To find the biaxial strain in the (0001) plane that gives Ti (hcp) a product of resistivity and mean free path of 11.38 ×10⁻¹⁶ Ω m² within 0.02 ×10⁻¹⁶ Ω m², I ran a series of PBEsol calculations with VASP. Only a fixed set of settings could be run, namely -2.4, -1.6, -0.8 and 0 %.

The first run, at 0 %, gave 11.31 ×10⁻¹⁶ Ω m².

At the extreme setting used first, the result came out too low. This left settings on one side only, and the following run, at -0.8 %, gave 11.39 ×10⁻¹⁶ Ω m². This falls within the tolerance, and the search was complete.